Using PBE+D4 in CP2K 2026.2, I calculate the band gap of 8 crystals of space group P6_3mc one at a time until one reaches 2.4 eV within 0.1 eV.

Earlier calculations provide the mean nearest-neighbour distance for all candidates, as follows.

```
candidate  mean nearest-neighbour distance (Å)
AlPO4                                   1.5653
SiC                                     1.8808
GaSe                                    2.4614
GaInTe2                                 2.6980
GaInSe2                                 2.5757
CaIn2BiP                                2.8260
CaIn2AsP                                2.7249
AlGa2Sb3                                2.6587
```

In earlier results for crystals of space group P6_3mc, the band gap mostly went down when the mean nearest-neighbour distance went up. This guides the search. My first run is for CaIn2AsP, and the result is 0.2 eV. The result is below the target. Next is GaSe, with a smaller mean nearest-neighbour distance of 2.4614 Å, which gives 0.8 eV. Linear estimate from the last two runs: a mean nearest-neighbour distance of about 1.7587 Å. Of those left, SiC (1.8808 Å) is nearest and gives 2.4 eV. This is the crystal I was looking for, so the search ends here.